We wish to determine the biaxial strain in the (001) plane that brings the in-plane stress of Sc2Si2O7 (C2/m) to -2.40 GPa, to within 0.50 GPa. The calculations are made in VASP with PBE. It should be kept in mind that runs are possible at -2, -1, +1 and +2 % and at no other settings.

At -2 %, the calculated value is -4.78 GPa. The current value is too low. From physics we expect the following: more stretching needs more tensile stress. Following this, we continue with -1 % and obtain -2.33 GPa. Since this value is close enough to the target of -2.40 GPa, the search is complete. It took two runs. An interpolation between the runs suggests that the value of exactly -2.40 GPa corresponds to roughly -1.03 %.